Search among 11 point defects in crystals that contain silicon for a maximum gap near the Fermi level of 1.55 eV, within 0.10 eV. Method: r2SCAN in VASP 6.6.1, one candidate per run.

Previously calculated distances to the site's neighbours of the candidates are as follows.

| candidate | crystal structure | defect | mean distance to neighbours (Å) |
|---|---|---|---|
| Si2SnN4 | Cc | O-doped, cell of 28 atoms | 1.7107 |
| ZrSiGeSnO8 | Pm | 6.25% N | 2.0004 |
| Si6SnC7 | R3m | 5.56% Ga | 2.0287 |
| SiGe5N8 | I-4 | 6.25% O | 1.9752 |
| Si3N4 | Fd-3m | 3.12% C | 1.8903 |
| In2SiGeO7 | Cm | P-doped, cell of 33 atoms | 2.1912 |
| Si7Ge4Sn | Cm | In-doped, cell of 36 atoms | 2.5335 |
| Si5Sn | P3m1 | 5% Ga | 2.4158 |
| SiGeO4 | P-42_1m | Ga-doped, cell of 24 atoms | 1.9357 |
| Si11Sn | P-4m2 | Ga-doped, cell of 48 atoms | 2.4135 |
| SiGe | wurtzite | As-doped, cell of 36 atoms | 2.4357 |

Earlier results for point defects in crystals that contain silicon show that those with a larger distance to the site's neighbours mostly have a smaller maximum gap near the Fermi level. This guides the choice of candidates.

Candidate 1, P-doped In2SiGeO7: maximum gap near the Fermi level 1.36 eV. The value is too low. Si6SnC7 with 5.56% Ga, with a smaller distance to the site's neighbours of 2.0287 Å, comes next and gives 1.55 eV. With a target of 1.55 eV, this crystal meets the criterion, and no further crystals are needed.